Using PBE in VASP 6.6.1, we looked for the strain along [100] under uniaxial stress at which the density of Sr3AlAs3 (Cmce) equals 4.27 g/cm³ to within 0.01 g/cm³. The settings open to us are -4.5, -3, -1.5 and 0 %, and no runs are possible in between.

A first run at 0 % comes out at 4.17 g/cm³. Our current value is too low. Physics points the way here: stretching a crystal usually lowers its density. Following that, we moved to −1.5 % and obtained 4.20 g/cm³. A linear estimate based on the last two runs suggests about −5.0 %, so the next run is at −4.5 %, which comes out at 4.27 g/cm³. That is close enough to the target of 4.27 g/cm³, and no further runs are needed.